Our aim was to find a candidate among 11 crystals that contain tantalum with a Fermi velocity within 0.1 ×10⁵ m/s of 4.4 ×10⁵ m/s. The calculations were done one crystal at a time in VASP with TPSS.

From earlier calculations we already know the volume per atom for every candidate. These values are shown here:

```
candidate           volume per atom (Å³)
TaAl3 (I4/mmm)                     15.70
TaSiC2 (Pmm2)                      11.58
ZrTaC2 (P4/mmm)                    12.01
TaGe (zinc blende)                 24.78
TaNi3 (I4/mmm)                     12.05
TaNb (P4/mmm)                      18.39
TaB (rock salt)                    12.03
TaPd3 (I4/mmm)                     15.23
HfTaC2 (P4/mmm)                    11.76
TaRh2Ir (P4/mmm)                   14.66
TaN (zinc blende)                  13.43
```

Our choice was guided by earlier results for crystals that contain tantalum, where those with a larger volume per atom mostly have a lower Fermi velocity.

The first candidate is TaN, and its Fermi velocity comes out as 4.0 ×10⁵ m/s.

The result is too low. TaNi3, with a volume per atom of 12.05 Å³, is a candidate with a smaller volume per atom, and it gives 4.4 ×10⁵ m/s.

So this is the crystal we were looking for.